# Effect of biaxial strain in the (110) plane on the band gap of Sc2AlN3 (I4/mmm)

This section determines the biaxial strain in the (110) plane at which Sc2AlN3 (I4/mmm) has a band gap of 0.170 eV, within 0.006 eV, using WC in FLEUR. All calculations use structures relaxed beforehand with PBE. Calculations can only be run at -1.2, 0, +1.2 and +2.4 %.

The first run, at 0 %, gives 0.238 eV.

With the value above the target and only one run so far, a second run at -1.2 % is needed. It yields 0.168 eV. That is close enough to 0.170 eV, so the search stops after two runs.